The goal is a Young's modulus of 72.9 GPa, within 6.0 GPa, among 14 crystals of space group Cm that contain phosphorus. The candidates are calculated one by one with PET-MAD-S 1.6 in UPET.

Earlier calculations already give the formation energy of each candidate, as listed in the table below.

```
candidate,formation energy (eV/atom)
AlGa3Sb3P,-0.2742
Al5Sb2P3,-0.4843
Al3Ga2InPN5,-0.7460
TaNbP4,-0.7556
AlGa3Bi2SbP,-0.1525
Al2GaPN2,-0.8782
TaNb3AsP3,-1.0004
Al5In2AsP6,-0.6047
Al4AsP3,-0.7021
TaNb3As4P4,-0.6613
Al3Ga3AsP5,-0.6090
AlIn3Sb2P2,-0.2988
GaIn5P6,-0.3877
Al7AsP6,-0.7168
```

Since earlier results for crystals of space group Cm that contain phosphorus show that those with a higher formation energy mostly have a lower Young's modulus, we let the formation energy guide which candidate comes next.

The first candidate is Al7AsP6, and its Young's modulus comes out as 116.6 GPa.

Because the result is too high, we choose Al5In2AsP6 next, whose formation energy of -0.6047 eV/atom is higher. Its value is 102.3 GPa.

A linear estimate based on the last two results points to a formation energy of about -0.3742 eV/atom. Among the candidates still open, GaIn5P6 (-0.3877 eV/atom) is nearest, giving 85.6 GPa.

Drawing a straight line through the two latest results suggests a formation energy of roughly -0.2227 eV/atom. The closest remaining crystal is AlGa3Sb3P, at -0.2742 eV/atom, which yields 81.2 GPa.

That is too high, so a crystal with a higher formation energy is next: AlGa3Bi2SbP, whose formation energy is -0.1525 eV/atom. It gives 75.3 GPa.

This crystal meets the tolerance, and the search closes after five runs.